## Setting the volume per atom of CdP2 (I4_122) by adjusting the share of Cd replaced by Zn

At which share of Cd replaced by Zn does CdP2 (I4_122) attain a volume per atom of 22.46 Å³ within 0.20 Å³? I address this question with PBE+D3 in SIESTA. Only the settings 0, 25, 50, 75 and 100 % could be computed, so the answer has to be chosen from among them.

A first calculation at 100 % results in 18.63 Å³. My first result, obtained at one limit of the settings, was below the target. With only one direction left to explore, I ran 50 % next and obtained 20.46 Å³. The last step went in the right direction but not far enough, so I continue to 25 %. This gives 21.42 Å³. Since the previous step went the right way but not far enough, the next run is at 0 %. The result is 22.39 Å³. The run at 0 % gives 22.39 Å³ and thus meets the target. In total, I needed four runs.